We look for the pressure at which the volume per atom of Hf2NiRuSi2 (R-3m) reaches 16.44 Å³, within 0.03 Å³, using LDA in VASP. The available settings are 0, 1.5, 3 and 6 GPa, and runs are limited to these.

Starting at 0 GPa, the calculation yields 16.60 Å³. The value so far is too high. Since pressure lowers the volume per atom, the next run uses 3 GPa, which gives 16.29 Å³.

Linearly, the last two runs point to about 1.5 GPa. Running at 1.5 GPa, the nearest available, yields 16.44 Å³. Since this falls within the tolerance, no further run is needed.